At which number of layers does the minimum direct gap of B4PN3 (R-3m) reach 3.439 eV, within 0.030 eV? I answered this with r2SCAN+D3(BJ) calculations in VASP. Runs are possible at 1, 2, 3 and 5 layers and at no other settings.

I started at 2 layers, which gives 3.619 eV. Too high so far. With only one point the direction is unclear, so the second run is at 5 layers, giving 3.315 eV. The runs at 2 layers and 5 layers bracket the target. At 3 layers, which lies between them, the result is 3.440 eV. That is close enough to 3.439 eV, so I ended the search here.